**Which pressure gives AlGaIn2S6 (P-6m2) the mean nearest-neighbour distance we want**

For AlGaIn2S6 (P-6m2), I look for the pressure at which the mean nearest-neighbour distance comes to 2.4137 Å, within 0.0010 Å, using PBEsol in GPAW. Keep in mind that the setup allows 0, 0.5, 1 and 2 GPa and nothing else.

At 0 GPa, the first run comes out at 2.4333 Å. At this point the result is too high, and pressure usually brings the atoms closer together. That points to 0.5 GPa, and the run there gives 2.4283 Å. Going by a straight line through the last two points, the target lies at about 1.96 GPa. So I take 2 GPa, the nearest setting, which gives 2.4142 Å. This lies within the tolerance, so I stop the search.